**Selecting from crystals that contain selenium by density**

Which of 11 crystals that contain selenium has a density of 6.490 g/cm³, within 0.100 g/cm³? The density is calculated for one candidate at a time with PBEsol in SIESTA.

The following table lists the known mean atomic mass of every candidate.

| candidate | mean atomic mass (u) |
|---|---|
| Y2Se3 (Immm) | 83 |
| La2YSe3 (Immm) | 101 |
| Sn4PbSe5 (I4/mmm) | 108 |
| ZnCoCu4Pb2Se8 (Amm2) | 89 |
| Zn5CdSe2S4 (Cm) | 60 |
| LiGaSe2 (P-4m2) | 59 |
| LaNbSe4 (P-4m2) | 91 |
| RbCa2AsSe (I-4m2) | 64 |
| Pb4TeSe3 (Imm2) | 149 |
| TaSeN (P2_1/c) | 91 |
| Cd6TeSeS4 (P3m1) | 84 |

Among crystals that contain selenium, a higher mean atomic mass has mostly gone with a higher density in earlier results, and the search uses this as a guide. The first candidate is Cd6TeSeS4, with a density of 5.191 g/cm³. The next candidate, La2YSe3, has a higher mean atomic mass (101 u), as the last result was too low. It gives 6.369 g/cm³. Linear estimate from the last two results: a mean atomic mass of about 103 u. Nearest among those left is Sn4PbSe5 with 108 u. Its result is 6.539 g/cm³. With this crystal found, the search is complete after three runs.